This search looks for the pressure at which YCu (CsCl type) has a lattice parameter a of 3.412 Å, within 0.002 Å. Each run uses SCAN in VASP. Runs are available only at 0, 1, 2, 3 and 4 GPa.

The first run, at 0 GPa, gives 3.446 Å. So far the result is too high. Because pressure usually shortens the lattice parameters, the search moved to 1 GPa. That run gave 3.435 Å.

A straight line through the last two runs reaches the target at about 3.1 GPa. The nearest available setting is 3 GPa. It gives 3.412 Å. The target of 3.412 Å is reached within the tolerance. The search ends here after three runs.